At which pressure does CsCdCl3 (cubic perovskite) reach a minimum direct gap of 2.40 eV, within 0.01 eV? We answer this with PBEsol calculations in Quantum ESPRESSO. Only the settings 0, 0.5, 1 and 1.5 GPa are available for runs.

First, at 0 GPa: 2.24 eV. Since the opening run used a limiting setting and its value was too low, only one side is left to try. Running 1 GPa next gives 2.36 eV. The linear estimate from the last two runs is about 1.33 GPa. At 1.5 GPa, the nearest setting available, the result is 2.41 eV. The target of 2.40 eV is thus met within the tolerance after three runs.